The thickness of a film with (110) faces is varied until the electron affinity of SrC2 (I4/mmm), calculated with r2SCAN in VASP 6.6.1, lies within 0.020 eV of 2.839 eV. The choice is limited to 5.8, 8.7, 11.6 and 14.6 Å, since runs are possible only there.

A first run at 11.6 Å yields 2.788 eV. The value is too low. With one run the direction is unknown, so a second is made at 14.6 Å, giving 2.829 eV. This is within the tolerance, so the search ends after two runs.